Given 10 films that contain ruthenium, we look for one whose density of states near the Fermi level equals 1.01 states/eV per atom within 0.03 states/eV per atom, calculating candidates one by one with PBE in the unnamed plane-wave code. Earlier calculations give the following values of mean nearest-neighbour distance for the candidates.

| candidate | crystal structure | film | mean nearest-neighbour distance (Å) |
|---|---|---|---|
| Al3Ru5Ge2(110) | – | 11 Å, Ge at the surface | 2.59 |
| Ru3Mo(0001) | P6_3/mmc | 10.7 Å | 2.61 |
| Al3Ni2Pt2Ru3(11-20) | – | 8 Å, Ru at the surface | 2.43 |
| PtRu2(001) | Immm | 4.1 Å | 2.55 |
| Ru3W3Se2O10(100) | – | 10 Å, Se at the surface | 2.00 |
| FeCo5Ru(100) | – | 8 Å, Ru at the surface | 2.44 |
| AlRu(110) | CsCl type | 10.6 Å | 2.59 |
| LuRuB4(010) | Pbam | 5.7 Å | 1.92 |
| Al3Ru5Si2(110) | – | 11 Å, Si at the surface | 2.54 |
| Ru4Si2GeSn(100) | – | 10 Å, Sn at the surface | 2.46 |

The choice is guided by a trend seen in earlier results for films that contain ruthenium: a larger mean nearest-neighbour distance mostly comes with a higher density of states near the Fermi level.

We begin with Al3Ni2Pt2Ru3(11-20) and obtain 0.77 states/eV per atom. This is too low, so a crystal with a larger mean nearest-neighbour distance is tried next: AlRu(110), whose mean nearest-neighbour distance is 2.59 Å. It gives 0.99 states/eV per atom. AlRu(110) meets the target with 0.99 states/eV per atom. The search took two runs.